## Adjusting the pressure to set the change in volume per atom of LiCoSeO (R3m)

The task here is to find the pressure at which the change in volume per atom of LiCoSeO (R3m) comes to -3.9 %, within 0.5 %. We answer it by calculation with PBEsol in Quantum ESPRESSO. We are restricted to the settings 1.5, 3, 4.5 and 6 GPa, since these are the only ones for which calculations can be run.

The first run, at 6 GPa, gives -8.9 %. Because the opening run used a setting at the end of the range and fell short, every remaining candidate lies on a single side of it. We take 3 GPa next and obtain -5.4 %.

The last two runs, joined by a straight line, point to roughly 1.7 GPa. At 1.5 GPa, the nearest available setting, the result is -3.0 %. The available settings do not allow the target of -3.9 % to be met within the tolerance. The two neighbouring settings 1.5 GPa and 3 GPa bracket it, and 1.5 GPa comes nearer, with -3.0 %. A straight line between their results meets the target at about 2.1 GPa.